Finding the pressure that gives WTeS (P-6m2) a chosen lattice parameter a

The aim is to find the pressure at which the lattice parameter a of WTeS (P-6m2) reaches 3.27 Å, within 0.01 Å. Calculations with PET-MAD-S 1.6+D3(BJ) in UPET 0.3.1 answer this. Runs could be carried out at 0, 1.5, 3 and 6 GPa and at no other setting.

A first calculation is made at 6 GPa. It yields 3.25 Å.

The value obtained so far was too low. It is known that pressure usually shortens the lattice parameters. The next run therefore used 3 GPa, on the side this points to. It gave 3.27 Å. The target was 3.27 Å, and this result lies within the tolerance. The search therefore ends.